For K3NaS2O8 (P-3m1) we ask which biaxial strain in the (10-10) plane gives a minimum direct gap of 8.100 eV within 0.020 eV. The answer comes from a series of PBE0@PBE calculations carried out in GPAW 26.7.0. Before these calculations, the structures had been relaxed with PBEsol, which is not the method used for the values here. We can only run the calculation at the following settings: -1.2, 0, +1.2 and +2.4 %.

We begin with 0 %, which gives 8.312 eV.

The value is above the target, but one run does not show the direction. So we try -1.2 %, which gives 8.415 eV.

A straight line through the last two runs reaches the target at about +2.5 %. The nearest setting available is +2.4 %, and it gives 8.095 eV.

At +2.4 % we get 8.095 eV, which meets the target of 8.100 eV. The search took three runs.